In this example, the question is which of 11 crystals that contain nickel has a minimum optical phonon frequency of 136 cm⁻¹, within 5 cm⁻¹. We calculate the minimum optical phonon frequency for one candidate at a time, using PET-OMat-S+D3(BJ) in UPET.

From earlier calculations we already know the bulk modulus of each candidate. The table lists them.

| candidate | structure | bulk modulus (GPa) |
|---|---|---|
| Ti2NiPtSi2 | Pmc2_1 | 193 |
| Ti2GaNi2P | R3m | 156 |
| NiICl | R3m | 46 |
| LuNiP | half-Heusler | 139 |
| K2NiCl4 | P4/mmm | 16 |
| ZrHfNi2Sn2 | R3m | 136 |
| LuY2Ni3Sb3 | P3m1 | 106 |
| Y2Ni2SiTe | R3m | 100 |
| Lu3NiPt2Bi3 | Imm2 | 102 |
| Ti2InNi2P | R3m | 143 |
| HfNiSi | half-Heusler | 166 |

Here a trend helps: among crystals that contain nickel, a higher bulk modulus mostly goes with a higher minimum optical phonon frequency, according to earlier results. This guides which candidate to try next.

First on the list is K2NiCl4, which gives a minimum optical phonon frequency of 99 cm⁻¹. That falls short, so the next candidate is NiICl, with a higher bulk modulus of 46 GPa. Its result is 111 cm⁻¹. Next, we draw a straight line through the last two results. It meets the target near a bulk modulus of 108 GPa, so we take LuY2Ni3Sb3, the closest remaining candidate at 106 GPa, and get 83 cm⁻¹. Here LuY2Ni3Sb3 breaks the rule of thumb, since its result lies further from the target. This shows that bulk modulus is not everything, so we keep searching. Because the result is too low, we choose Ti2GaNi2P, whose bulk modulus of 156 GPa is higher. Its result is 139 cm⁻¹. This is the crystal we were looking for, so the search is finished.